There are 10 candidates, all crystals that contain sodium. The goal is a formation energy of -2.180 eV/atom, with a tolerance of 0.090 eV/atom. Calculations use PBEsol in Quantum ESPRESSO, one crystal at a time.

Earlier calculations give the volume per atom of each candidate:

```
candidate         structure  volume per atom (Å³)
NaZnF3     cubic perovskite                  12.7
NaTlSe2               I-4m2                  25.0
K3NaS2O8              P-3m1                  14.4
Na2LiCuS2             P-6m2                  17.4
Na2Zn3Te4             P-43m                  29.5
Na2PdH4              I4/mmm                  12.9
Na2SiO3              Cmc2_1                  12.8
NaH2IO2                Cmcm                  14.3
Ba2Na2CS              P-6m2                  24.6
NaWO3      cubic perovskite                  11.7
```

Earlier results for crystals that contain sodium show a trend. Those with a larger volume per atom mostly have a higher formation energy. This guides the choice.

First up: Na2LiCuS2, with a calculated formation energy of -0.914 eV/atom. The result exceeds the target. So the search moves to a smaller volume per atom, picking NaWO3 (11.7 Å³). The result is -2.172 eV/atom. This is the crystal sought. The search ends after two runs.